At which pressure does the lattice parameter b of Zr2TiGeO8 (Cm) reach 3.770 Å, within 0.008 Å? Calculations with PBEsol in VASP can answer this. Runs were possible at a fixed set of settings only. These were 0, 5, 10, 15 and 20 GPa.

We start at 15 GPa. The result is 3.729 Å. It is known that pressure usually shortens the lattice parameters. With the value too low, the search turns to 10 GPa. The result there is 3.766 Å. That is within the tolerance, and the search ends.